**Which value of the biaxial strain in the (001) plane gives TiNbAl5Cu (P4/mmm) the wanted volume per atom**

The aim was a volume per atom of 15.63 Å³ for TiNbAl5Cu (P4/mmm), within 0.04 Å³, by varying the biaxial strain in the (001) plane. Calculations used r2SCAN in VASP. Only -2, -1, 0, +1 and +2 % are available as settings for the runs.

A first calculation at 0 % yields 15.44 Å³.

It is known that stretching a crystal usually gives it more volume. The result so far was too low, so the next setting was +2 %. This gave 15.87 Å³.

From a straight line through the last two results, the target lies at about +0.9 %. At +1 %, the closest setting, the value is 15.65 Å³.

The target was 15.63 Å³, and this result is within the tolerance. The search ended after three runs.